**Finding the pressure that gives BeSe (zinc blende) a chosen density**

We seek the pressure at which BeSe (zinc blende) has a density of 5.15 g/cm³, within 0.04 g/cm³. The calculations use PBEsol in Quantum ESPRESSO. The available settings are 0, 5, 10 and 20 GPa. No others can be used.

First run: at 0 GPa, the value is 4.33 g/cm³. The value so far is too low. We know that pressure raises the density. The next setting is therefore 10 GPa. It gives 4.80 g/cm³. The linear estimate from the last two runs is about 17.4 GPa. We run the nearest setting, 20 GPa. The result is 5.17 g/cm³. The result is close enough to 5.15 g/cm³. No further run is needed.